## Finding a crystal with a set formation energy among crystals of space group Cmc2_1

Here the question was which of 11 crystals of space group Cmc2_1 reaches a formation energy of −0.781 eV/atom, to within 0.100 eV/atom. The candidates were done one after another with LDA in VASP 6.6.1.

The table below lists the mean nearest-neighbour distance for each candidate, as known from earlier calculations.

```
candidate  mean nearest-neighbour distance (Å)
Ge2N2O                                  1.7993
MgZrTiO5                                1.9326
Na2GeO3                                 1.9078
CsHgSbS3                                2.6285
Na2SiO3                                 1.8286
K2Se3                                   2.7411
LaTaO4                                  2.0084
Si2Ge3Sn                                2.4251
CsHgSbSe3                               2.7763
LiSi2N3                                 1.7614
TiNbMn3Fe                               2.4116
```

A helpful pattern from earlier work on crystals of space group Cmc2_1 is that those with a larger mean nearest-neighbour distance mostly have a higher formation energy. We can use that to decide which candidate to try.

The first candidate is LaTaO4, and its formation energy comes out at −3.625 eV/atom.

This is less than the target, which points toward a larger mean nearest-neighbour distance. CsHgSbSe3, with 2.7763 Å, gives −0.541 eV/atom.

From a linear estimate based on the last two results, a mean nearest-neighbour distance of about 2.7165 Å is needed. Among the remaining crystals K2Se3, at 2.7411 Å, is nearest to that. It gives −0.828 eV/atom.

That is close enough to −0.781 eV/atom, so the search stops with this crystal.